The 16 crystals that contain nickel are searched for a density of 6.5 g/cm³, within 0.2 g/cm³, by calculating one candidate at a time with PET-OMat-S in UPET 0.3.1.

Each candidate's mean atomic mass is known beforehand and listed below.

```
candidate,mean atomic mass (u)
Mn2ZnAl4Ni (Pmmm),42.73
NiIr2Si6 (Immm),67.96
Co3NiRu (I4mm),67.31
NiPtGe2 (P4mm),99.76
Ni3Rh5 (Cmm2),86.33
FeNi (P4/nmm),57.27
CoNiCu (I4mm),60.39
AlNi2 (I4/mmm),48.12
TaNi3 (I4/mmm),89.26
Ga4Ni (I4/mmm),67.52
In2NiCu2Ag3 (Amm2),92.38
YGa3Ni (Cmmm),71.35
InNiAu2 (P4/mmm),141.86
TiAl3CoNiRh2 (Amm2),56.53
CoNi3 (P4/mmm),58.75
FeNiRh2 (P-6m2),80.09
```

For crystals that contain nickel, earlier results link a higher mean atomic mass mostly to a higher density. The search uses this to choose candidates.

First candidate: InNiAu2, giving 14.0 g/cm³. To bring the value down, Ga4Ni with a lower mean atomic mass (67.52 u) is calculated next: 6.4 g/cm³. With the result inside the tolerance of the target, this crystal is the one sought. The search took two runs.